At which strain along [110] under uniaxial stress does the transverse strain of Ca2ZnN2 (I4/mmm) reach -0.236 %, within 0.050 %? Calculations with PBE in CP2K 2026.2 answer this. Each run must use one of the following settings: -2.4, -1.2, +1.2 and +2.4 %.

Starting at -2.4 %, the result is 0.485 %.

The value is too high, and a crystal that is stretched in one direction usually shrinks across it. The next setting is therefore -1.2 %, with a result of 0.234 %.

The linear estimate from the last two runs is about +1.0 %. The next run uses the nearest available setting, +1.2 %, and gives -0.219 %.

This is within the tolerance, so the search ends.

All runs from the steps above are collected here in the order of execution.

```
strain (%)	transverse strain (%)
-2.4	0.485
-1.2	0.234
1.2	-0.219
```